Among 14 crystals of space group Imm2 that contain arsenic, the one with a minimum optical phonon frequency of 36 cm⁻¹ is to be found, to within 2 cm⁻¹. The candidates are calculated one at a time in UPET with PET-OMAD-S. For each candidate, the bulk modulus has been calculated before. The values are as follows.

```
candidate     bulk modulus (GPa)
In3SbAsP                      52
Al3Sb2As                      56
GaIn2As2N                     73
In3AsP2                       61
Ga3In2As3N2                   86
Ga2In3Sb3As2                  48
In5Sb3As2                     46
Al3SbAs2                      61
In2BAsP2                      78
NbAs2PI2                      20
GaIn2Sb2As                    45
Al2InAsP2                     72
Ga3As2P                       69
GaIn2AsN2                    101
```

Earlier results for crystals of space group Imm2 that contain arsenic show that those with a higher bulk modulus mostly have a higher minimum optical phonon frequency. This is used to guide the choice of the next candidate.

A value of 70 cm⁻¹ is obtained for In2BAsP2, the first candidate.

A lower bulk modulus should bring the value down, so In5Sb3As2 is chosen, with 46 GPa. Its result is 39 cm⁻¹.

A straight line through the last two results puts the target at a bulk modulus of about 43 GPa. Of the remaining candidates, GaIn2Sb2As comes nearest, with 45 GPa, and gives 37 cm⁻¹.

The target, 36 cm⁻¹, is met within the tolerance, so the search ends with this crystal after three runs.